Our goal is a minimum direct gap of 0.919 eV for Mg2Zn5CdSe8 (R3m), within 0.004 eV, and the setting we can change is the biaxial strain in the (0001) plane. We find it by running PBE calculations in VASP. We cannot choose any setting we like here. The only ones we can run are -3, -2, -1 and 0 %.

Our first calculation is at -1 %, and the result is 0.944 eV.

So far the value is too high. To learn which way to move, we need a second point, and we take it at -2 %. The result is 0.916 eV.

This is within the tolerance, so we stop. In total the search needed two runs.